Searching films with (110) faces for a given electron affinity

The search covers 11 films with (110) faces. Goal: an electron affinity of 3.768 eV, within 0.080 eV. Each candidate is run separately with HSE06 in VASP 6.6.1. Geometries were taken from LDA relaxations done before these calculations.

Earlier calculations give the band gap of each candidate:

```
candidate        crystal structure                   film  band gap (eV)
GaAs(110)                     Pa-3                 12.2 Å            0.8
AlSb(110)              zinc blende                 19.5 Å            1.2
Zn2Ge2As3P(110)                  –  8 Å, P at the surface            1.0
ZnSe(110)              zinc blende                  5.9 Å            2.8
InCuTe2(110)                 I-42d                  6.5 Å            0.8
InSb(110)              zinc blende                 11.4 Å            1.2
LuYN2(110)                  P4/mmm                  7.1 Å            1.2
InAlN2(110)                  I-42d                  9.9 Å            2.2
Cs2NaScF6(110)               Fm-3m                 12.1 Å            7.8
CdTe(110)              zinc blende                  4.5 Å            2.8
CdO(110)               zinc blende                 10.6 Å            1.5
```

Among films with (110) faces, those with a larger band gap mostly have a smaller electron affinity, according to earlier results. The choice follows that.

Starting with InCuTe2(110) gives 4.426 eV.

Too high. A crystal with a larger band gap comes next: InAlN2(110), at 2.2 eV. It gives 3.777 eV.

The search ends here, after two runs. This crystal is the one sought.